For InSb (zinc blende), the share of In replaced by Ga is varied until the calculated lattice parameter a equals 6.3993 Å within 0.0200 Å. All runs use PET-MAD-S 1.6 in UPET 0.3.1. Only the following settings can be evaluated: 0, 25, 50, 75 and 100 %.

The starting point is 25 %. The result there is 6.4421 Å. The value is too high, and one run alone does not indicate the direction of change. A second run at 75 % gives 6.2447 Å. With the target enclosed by the values at 25 % and 75 %, the search continues at 50 %, which yields 6.3447 Å. The neighbouring settings 25 % and 50 % give results on either side of 6.3993 Å, and both miss the tolerance. The best available setting is therefore 25 %, with 6.4421 Å. On a straight line between the two results, the target corresponds to about 36 %.